At which biaxial strain in the (110) plane does the volume per atom of Sr2ZrTiO6 (I4/m) come to 13.469 Å³, within 0.050 Å³? We answer this with PBE calculations in Quantum ESPRESSO 7.5. Runs are available at -3, -1.5, 0, +1.5 and +3 % and at no other setting.

A first calculation at 0 % gives 13.168 Å³.

With the value too low, the study turns to the side that the physics favours, because stretching a crystal usually gives it more volume. It runs +3 % and obtains 13.743 Å³.

A straight line through the last two runs reaches the target at about +1.6 %. The nearest available setting, +1.5 %, gives 13.449 Å³.

This is within the tolerance, so the search ends.